The question is which of 9 crystals of 5 elements has a band gap of 0.525 eV, within 0.100 eV. The band gap is calculated for one candidate at a time with PBEsol in GPAW 26.7.0. For each candidate, the formation energy is known from previous calculations and is shown below.

\begin{tabular}{lr}
\hline
candidate & formation energy (eV/atom) \\
\hline
Ca2Mg2ScHfGe4 (Amm2) & -0.5824 \\
Sc2ZrAs2SeS (Pmm2) & -1.3323 \\
CaYScTe2Se2 (P2/m) & -1.6183 \\
MgZnCd4Te4Se2 (P3m1) & -0.5330 \\
Cs4NaTa2AgS8 (F222) & -1.1524 \\
Hf3Si2GeSn2O16 (Pmm2) & -2.5325 \\
CsRbAgSbI6 (P4mm) & -0.9539 \\
BaSrPb2HF7 (Amm2) & -2.7249 \\
La2MnCoSiGe (Pmm2) & -0.5767 \\
\hline
\end{tabular}

The choice of candidates is guided by earlier results for crystals of 5 elements, in which a higher formation energy has mostly gone together with a smaller band gap. First up is Hf3Si2GeSn2O16, with a result of 2.194 eV. Being too high, this calls for a candidate with a formation energy that is higher. Sc2ZrAs2SeS, at −1.3323 eV/atom, gives 0.000 eV. From a straight line through the last two points, the target should lie at a formation energy of around −1.6195 eV/atom. CaYScTe2Se2, at −1.6183 eV/atom, is the closest of those left and gives 0.484 eV. This is the crystal we were looking for, so the search stops here.